Finding a match in work function among films that contain bismuth

The goal is to find, among 14 films that contain bismuth, a crystal whose work function is 4.05 eV to within 0.02 eV. The work function was computed with PBE in VASP, candidate by candidate.

Earlier calculations give the following mean nearest-neighbour distance for the candidates:

| candidate | crystal structure | film | mean nearest-neighbour distance (Å) |
|---|---|---|---|
| ZnBi2O6(001) | P4_2/mnm | 14.9 Å | 2.09 |
| Ga3BiAs2(100) | I-4m2 | 6.3 Å | 2.54 |
| In5Bi2As3(001) | – | 14 Å, Bi at the surface | 2.86 |
| PdBi(11-20) | NiAs type | 13.0 Å | 2.82 |
| NaLi2Bi3(110) | – | 7 Å, Li at the surface | 3.36 |
| Lu2BiAs(001) | – | 12 Å, As at the surface | 2.90 |
| PdBi2(100) | I4/mmm | 8.4 Å | 2.89 |
| In5Bi3As2(100) | – | 12 Å, As at the surface | 2.91 |
| BiSb(010) | P2_1/m | 13.4 Å | 2.95 |
| InBi(100) | P4/nmm | 19.9 Å | 3.13 |
| AuSnBi(111) | – | 8 Å, Sn at the surface | 3.03 |
| PtBi2(001) | Pa-3 | 6.8 Å | 2.73 |
| In2Ni3Bi2(001) | C2/m | 10.4 Å | 2.60 |
| In2SnBi3(100) | – | 9 Å, In at the surface | 3.16 |

For films that contain bismuth, earlier results suggest that those with a larger mean nearest-neighbour distance mostly have a smaller work function. That helps narrow down which candidate to try. Starting with AuSnBi(111), the calculated work function is 4.00 eV. Since the result is below the target, I picked a crystal with a smaller mean nearest-neighbour distance, BiSb(010) with 2.95 Å, and got 4.06 eV. This one meets the target of 4.05 eV, so the search ends here after two runs.